Density across crystals of space group P3m1 that contain phosphorus: a search for a target value

The target is a density of 2.93 g/cm³, with a tolerance of 0.08 g/cm³. We compute candidates from 12 crystals of space group P3m1 that contain phosphorus one after the other, using PBEsol+D3 in GPAW. The candidates and their known mean atomic mass are:

```
candidate  mean atomic mass (u)
AlGa3P4                    45.0
GaBP2                      35.6
Al2AsP                     40.0
Ga6AsP5                    54.0
Al3AsP2                    36.3
Ga2AsP                     61.3
Al2GaP3                    36.1
Al2GaAs2P                  50.8
In2AsP                     83.9
GaB2SbP2                   45.8
AlGaInP3                   50.7
GaInAsP                    72.6
```

The choice follows a trend seen in earlier results for crystals of space group P3m1 that contain phosphorus. Those with a higher mean atomic mass mostly also have a higher density.

The first candidate is Al2AsP, and its density comes out as 3.10 g/cm³. This is too high, so we take a crystal with a lower mean atomic mass next: Al2GaP3, whose mean atomic mass is 36.1 u. It gives 2.96 g/cm³. This crystal is the one the search looks for, and the search ends after two runs.